Which of 10 crystals of space group P4/nmm has a density of 5.0 g/cm³, within 0.3 g/cm³? The density is calculated with PBE in VASP 6.6.1, one candidate at a time.

The mean atomic mass of each candidate is known in advance, as the table shows:

```
candidate,mean atomic mass (u)
GaC2,31.25
LaYN2,63.96
PdSiC,48.84
AlAu2,140.31
GeBi5O,161.93
Mg4FeO3,25.13
BaSnF4,55.34
Si2As,43.70
Li3ZrO,25.61
CaTl2,149.61
```

Past calculations on crystals of space group P4/nmm point to a trend. A higher mean atomic mass mostly comes with a higher density. This guides the choice of candidates.

The first candidate is Mg4FeO3. Its density comes out at 3.6 g/cm³. The result is too low. The next pick is PdSiC, with a higher mean atomic mass of 48.84 u. It returns 6.6 g/cm³. Following a straight line through the last two points leads to a mean atomic mass of about 36.19 u. Among the remaining crystals, GaC2 is closest, at 31.25 u. It yields 4.7 g/cm³. The result falls within the tolerance. This is the crystal the search set out to find.